### Dependence of the density of Sr2NbRuO6 (I4/m) on the biaxial strain in the (001) plane

The question here is which biaxial strain in the (001) plane gives Sr2NbRuO6 (I4/m) a density of 6.417 g/cm³, within 0.010 g/cm³. It is answered by a series of PBEsol+D3(BJ)-ATM calculations in the unnamed code. Calculations are available only at the settings -1.5, -0.75, 0, +0.75 and +1.5 %.

The initial run is made at +1.5 % and gives 6.224 g/cm³. At this stage the value was too low. It is known that stretching a crystal usually lowers its density. The search therefore turned to +0.75 %, and the result was 6.290 g/cm³. A straight line through the last two runs reaches the target at about −0.69 %. The nearest available setting is −0.75 %, which gives 6.418 g/cm³. The result falls within the tolerance, which ends the search after three runs.